Using PBE+D3(BJ) in VASP, we calculate the elastic constant C12 of 10 crystals that contain hydrogen one at a time until one comes to 39 GPa, within 2 GPa. From earlier calculations, the volume per atom of each candidate is already known, and the table below lists these values.

\begin{tabular}{lr}
\hline
candidate & volume per atom (Å³) \\
\hline
Ca2H2BrCl (P4mm) & 17.5 \\
SrH2 (fluorite) & 16.3 \\
CsH (CsCl type) & 27.2 \\
K3HI2 (P4/mmm) & 41.6 \\
LaH2 (fluorite) & 14.6 \\
CaMgHN (I4\_1md) & 13.0 \\
CaH2 (fluorite) & 12.8 \\
Ga3P3H2 (R3m) & 17.2 \\
LuH2 (fluorite) & 10.2 \\
CdH2O2 (P-3m1) & 10.0 \\
\hline
\end{tabular}

To choose the next candidate, we rely on a trend seen in earlier results for crystals that contain hydrogen: a larger volume per atom mostly comes with a lower elastic constant C12. Starting with K3HI2, we get 11 GPa. Too low, so we move to a smaller volume per atom and try Ca2H2BrCl (17.5 Å³). Its result is 22 GPa. That is too low, so next comes a crystal with a smaller volume per atom: CdH2O2, whose volume per atom is 10.0 Å³. It gives 53 GPa. A linear estimate from the last two results places the target near a volume per atom of 13.4 Å³. The closest remaining candidate is CaMgHN, at 13.0 Å³, which gives 39 GPa. So this is the crystal in question, and no further candidates need to be checked.